Among 10 crystals that contain aluminium, the one with a volume per atom of 13.56 Å³ is to be found, to within 0.50 Å³. The candidates are calculated one at a time in VASP with PBE. Before the search is started, the mean atomic mass is known for every candidate, as shown below.

| candidate | structure | mean atomic mass (u) |
|---|---|---|
| Sc2AlP3 | P-6m2 | 35 |
| Al4Pt | F-43m | 61 |
| AlC | P6/mmm | 19 |
| AlP | Imm2 | 29 |
| La2AlF | P4/mmm | 81 |
| TaAl2 | fluorite | 78 |
| ZrAl3N4 | Pm-3m | 29 |
| Al3Ni2 | P4/mbm | 40 |
| AlGa2As3 | P6/mmm | 65 |
| AlBiO3 | R3c | 57 |

The choice of candidates can be guided by earlier results for crystals that contain aluminium. In those, the volume per atom was mostly larger when the mean atomic mass was higher.

The first candidate is AlP, for which a volume per atom of 20.87 Å³ is obtained. The result lies above the target. For this reason AlC is taken next, as its mean atomic mass is lower (19 u). A value of 13.87 Å³ is obtained. AlC meets the target with 13.87 Å³, after two runs.